## Searching among crystals that contain tin for a target elastic constant C44

The question in this part is which of 11 crystals that contain tin has an elastic constant C44 of 28.69 GPa, within 1.00 GPa, where the elastic constant C44 is calculated for one candidate at a time with PET-OMat-S+D3(BJ) in UPET. The formation energy of each candidate is already known from earlier calculations and is listed in the table below.

\begin{tabular}{lrr}
\hline
candidate & structure & formation energy (eV/atom) \\
\hline
Sr2CaGa3Sn3H3 & R3 & -0.4871 \\
Sn3Se5S & R3 & -0.4059 \\
TiSn2Se5S & P3m1 & -0.6173 \\
Si3Ge6Sn5 & R3m & 0.0847 \\
HfSn2S6 & R-3 & -0.8724 \\
Ge5SnN8 & R-3m & -0.0718 \\
Sn3N4 & P31c & 0.1601 \\
SnBi2Sb2Te7 & P-3m1 & -0.2019 \\
Zr3SnSe7S & P3m1 & -1.1410 \\
CsRbSn2I6 & P4/mmm & -1.1922 \\
SnSe2 & CdI2 type & -0.3820 \\
\hline
\end{tabular}

Earlier results for crystals that contain tin show that those with a higher formation energy mostly also have a higher elastic constant C44, and this trend was used to guide the choice of candidates.

1. Starting with HfSn2S6, the elastic constant C44 comes out as 11.99 GPa.
2. The value is below the target, so the search moves to a candidate with a higher formation energy. This is TiSn2Se5S, whose formation energy is −0.6173 eV/atom, and it gives 10.20 GPa.
3. Against the rule of thumb, TiSn2Se5S moved the result further from the target, which shows that the formation energy alone does not decide the outcome, and the search goes on. Since the result is too low, I chose a crystal with a higher formation energy next, namely SnSe2 (−0.3820 eV/atom), and it gives 7.66 GPa.
4. The value for SnSe2 moved away from the target instead of toward it, so the formation energy is not the whole story, and further candidates were tried. Since the result is too low, I chose a crystal with a higher formation energy next, namely Ge5SnN8 (−0.0718 eV/atom), and it gives 137.29 GPa.
5. Since the result is too high, I chose a crystal with a lower formation energy next, namely SnBi2Sb2Te7 (−0.2019 eV/atom), and it gives 29.10 GPa.

Since this result lies within the tolerance, this crystal is the one being looked for, and the search was complete after five runs.